## Progress on finding the pressure that gives Ta2NbRu3 (P4/mmm) the wanted volume per atom

Using PET-OMAD-S in UPET, we searched for the pressure that brings the volume per atom of Ta2NbRu3 (P4/mmm) to 14.48 Å³, with a tolerance of 0.05 Å³. The set of settings we were able to run comprises 0, 5, 10 and 20 GPa and nothing else.

At 0 GPa, the first calculation returned 15.56 Å³. The value obtained so far was too high, and since pressure lowers the volume per atom, the search moved to 10 GPa, which gave 14.95 Å³.

From a linear estimate based on the last two runs we expected the target at about 17.7 GPa, so we ran at 20 GPa, the closest setting available, and obtained 14.46 Å³. The result matches the target of 14.48 Å³ within the tolerance, and with three runs made the search was finished.